The search covers 14 crystals that contain antimony for an effective electron mass of 0.18 mₑ ± 0.02 mₑ. Each candidate is calculated separately with PBE in FLEUR. Before the calculations, each structure was relaxed with PBEsol. The table lists the minimum direct gap of every candidate, taken from earlier calculations.

```
candidate	structure	minimum direct gap (eV)
Ca3SbN	Pm-3m	0.37
AlBSbAs	R3m	1.18
CuSbS2	P3m1	0.38
AlGaSbAs	P3m1	0.31
SrSb2O6	P-31m	3.35
ScGaSb2	P3m1	0.72
BaTaSbO6	F-43m	2.71
Ba2TaSbO6	R-3	1.79
Al4Sb3As	P-43m	0.95
KBeSb	P6_3/mmc	1.22
TaSbO4	Cmmm	0.95
TlSbI4	Cmmm	0.68
ZrCoSb	half-Heusler	1.79
Mg3SbP	P3m1	0.77
```

In earlier results for crystals that contain antimony, the minimum direct gap and the effective electron mass mostly rise together. A candidate with a larger minimum direct gap is therefore expected to have a larger effective electron mass.

The search starts with ScGaSb2: effective electron mass is 0.61 mₑ. The result is above target. Next is AlGaSbAs, with a smaller minimum direct gap of 0.31 eV, giving 0.12 mₑ. Linear estimate: minimum direct gap near 0.36 eV. The nearest remaining candidate, Ca3SbN at 0.37 eV, gives 0.15 mₑ. To raise the value, CuSbS2 (minimum direct gap 0.38 eV, so larger) is tried: 0.20 mₑ. The result lies within the tolerance, so the search stops at this crystal.